### Tuning the maximum zone-centre phonon frequency without LO shift of FeNi (P4/mmm) by strain along [100] under uniaxial stress

At which strain along [100] under uniaxial stress does the maximum zone-centre phonon frequency without LO shift of FeNi (P4/mmm) come to 244 cm⁻¹, to within 1 cm⁻¹? Calculations with MACE-MPA-0 in MACE are used to find out. Calculations are available only at the following settings: -3, -1.5, 0, +1.5 and +3 %.

Run 1 at 0 % gives 251 cm⁻¹. This is above the target. Since one run does not show which direction to take, a second run is made at +3 %. It gives 244 cm⁻¹. The deviation from the target is within the tolerance, which ends the search.